**Ti2AlCu (Cmmm): pressure required for a given volume per atom**

Objective: a volume per atom of 14.62 Å³ ± 0.04 Å³ for Ti2AlCu (Cmmm), reached by adjusting the pressure. Method: MACE-MPA-0, run in MACE. Only 0, 2, 4 and 6 GPa are available as settings for the runs.

Run 1 at 0 GPa: 15.30 Å³. The result so far is too high, and pressure lowers the volume per atom. On that basis the search continues with 4 GPa, which returns 14.81 Å³. A straight line through the two latest points meets the target near 5.6 GPa, so 6 GPa is chosen. Result: 14.60 Å³. That meets the target of 14.62 Å³ within the set tolerance, so no further runs are needed.

The table below lists all runs described above, in the order in which they were made.

| pressure (GPa) | volume per atom (Å³) |
|---|---|
| 0 | 15.30 |
| 4 | 14.81 |
| 6 | 14.60 |